At what biaxial strain in the (001) plane does Nb2W2Mo (Cm) reach a strain normal to the plane of -2.632 %, to within 0.300 %? Calculations with r2SCAN in VASP answer this. The runs are restricted to -3, -1.5, +1.5 and +3 %. No other settings can be used.

The first run, at +1.5 %, gives -1.473 %.

So far the result is too high, and we know that a crystal that is stretched in a plane usually gets thinner across it. That points to +3 % as the next setting. It gives -2.677 %.

That is within the tolerance, and the search is complete.

An interpolation between the runs puts exactly -2.632 % at roughly +2.94 %.